Question: at which biaxial strain in the (0001) plane does the volume per atom of Zn3Cd2Se2S3 (R3m) come to 22.551 Å³, within 0.050 Å³? I answer it with Stillinger-Weber calculations in LAMMPS 22 Jul 2025. Runs are possible at -1.6, -0.8, 0, +0.8 and +1.6 % only.

At 0 % the result is 23.014 Å³. I need to correct a value that is too high. Given that stretching a crystal usually gives it more volume, the setting to try is −0.8 %. It yields 22.767 Å³. From a straight line through the last two runs: about −1.50 %. Next run at −1.6 %, the closest I can use. Result: 22.520 Å³. This is close enough to 22.551 Å³. The search ends after three runs.

The table lists every run so far, in the order of execution.

```
strain (%)	volume per atom (Å³)
0	23.014
-0.8	22.767
-1.6	22.520
```